The aim was to find the biaxial strain in the (010) plane at which Cd4TeSe2S (Pm) attained a volume per atom of 28.91 Å³ within 0.04 Å³. Calculations were performed with Stillinger-Weber in LAMMPS. Only the settings 0, +0.75, +1.5 and +2.25 % were available for the calculations.

The starting point was 0 %, with a result of 28.39 Å³. The result was too low, so the next setting was taken on the side indicated by the relation that stretching a crystal usually gives it more volume. +0.75 % was then calculated, giving 28.66 Å³. Drawing a straight line through the last two points gave an estimate of about +1.44 %. The nearest available setting was +1.5 %, which gave 28.93 Å³. This met the target of 28.91 Å³ within the tolerance, completing the search after three runs.